Which of 10 films with (001) faces has an electron affinity of 5.149 eV, within 0.100 eV? We calculate the electron affinity for one candidate at a time with PBE in VASP. The table below collects the band gap of the candidates from earlier calculations.

```
candidate	crystal structure	film	band gap (eV)
HfTiO4(001)	P2/c	10.3 Å	2.246
SiGeO4(001)	P2_1	21.4 Å	2.532
GeSnO4(001)	P2_1/c	5.0 Å	0.917
ScAlO3(001)	C2/m	6.4 Å	3.874
FeSiO3(001)	C2/c	5.0 Å	0.480
ZrHfO4(001)	P2_1/c	8.1 Å	3.311
AlGaS3(001)	C2/m	13.8 Å	1.401
SnO2(001)	Pbcn	10.6 Å	0.484
PbSe(001)	rock salt	15.5 Å	0.758
NaVO3(001)	C2/c	11.2 Å	2.916
```

Earlier results for films with (001) faces show that those with a larger band gap mostly have a smaller electron affinity. This guides the choice of the next candidate.

We start with GeSnO4(001), which gives 6.460 eV.

The result lies above the target. We move to a larger band gap and take HfTiO4(001) (2.246 eV), which yields 3.841 eV.

We next calculate AlGaS3(001), whose band gap of 1.401 eV lies nearest to the estimate of about 1.582 eV from a straight line through the last two results. It gives 5.080 eV.

With this result, the crystal matches the target, and the search finishes.